At which biaxial strain in the (0001) plane does the density of SiGe (P3m1) come to 3.85 g/cm³, within 0.01 g/cm³? Calculations with Tersoff in LAMMPS are used to answer this. Only the settings 0, +1.5, +3 and +4.5 % were available for the runs.

With the setting at 0 %, the first result is 3.93 g/cm³. With the value too high, the choice of the next setting follows from the fact that stretching a crystal usually lowers its density. It is +3 %, with a result of 3.75 g/cm³. According to a straight line through the two latest runs, the target should be met near +1.3 %. The nearest setting, +1.5 %, gives 3.84 g/cm³. This is within the tolerance, and the search ends after three runs.